Which of 9 crystals of space group Pm has a density of 6.298 g/cm³ within 0.300 g/cm³? The density is calculated with r2SCAN in VASP, one candidate at a time.

For all candidates, the mean atomic mass is known beforehand and listed below.

```
candidate,mean atomic mass (u)
Al5InAs5P,55
In2Ag3Au,125
Zr2TiMoSi4,55
Ga4SeS3,57
In3Ag3PbSb,125
Ga3InAs3P,72
Ta2W2Si5Ge3,91
Si3CN4,19
Cd5Te3SeS,106
```

Previous results for crystals of space group Pm link a higher mean atomic mass mostly to a higher density, and the choice is based on this.

First, Al5InAs5P is calculated, giving 3.894 g/cm³. A higher mean atomic mass should raise the result, so Ga3InAs3P (72 u) is calculated next, giving 5.140 g/cm³. A straight line through the last two results puts the target at a mean atomic mass of about 88 u. Of those left, Ta2W2Si5Ge3 (91 u) comes nearest and gives 10.352 g/cm³. After three runs, the search (target: 6.298 g/cm³) ended without a match. The results and the guiding rule point to a mean atomic mass between 72 u and 91 u, yet no remaining candidate lies in that interval. The closest result was 5.140 g/cm³, for Ga3InAs3P.